At what biaxial strain in the (100) plane does the strain normal to the plane of Si2SnO6 (C2) reach 1.386 %, within 0.200 %? Calculations with PBEsol in VASP 6.6.1 answer this. Calculations can be done for -2.4, -1.2, +1.2 and +2.4 % and for no other setting.

Start at -1.2 %. This gives 0.931 %. The result is too low, and a crystal that is stretched in a plane usually gets thinner across it. So -2.4 % is the next setting. It yields 1.897 %. Result of the search: no setting fits. 1.386 % sits between the values for the neighbours -2.4 % and -1.2 %, and both are too far off. The nearer is -1.2 %, at 0.931 %. Joining the two results by a straight line gives about -1.8 %.